# Finding the biaxial strain in the (001) plane at which CaSiO3 (cubic perovskite) reaches a given minimum direct gap

Using PBEsol in VASP 6.6.1, we search for the biaxial strain in the (001) plane at which the minimum direct gap of CaSiO3 (cubic perovskite) lies within 0.02 eV of 5.07 eV. The setting cannot be varied freely here, because results can be obtained at -2.25, -1.5, -0.75 and 0 % and at no other values.

At 0 %, the starting point, the result is 4.94 eV.

The value from the first run, made at an extreme setting, is too low. Because no setting lies further out on that side, the search must turn toward the others, and the next run, with -0.75 %, gives 5.07 eV.

This is within the tolerance of the target, so the search ends here.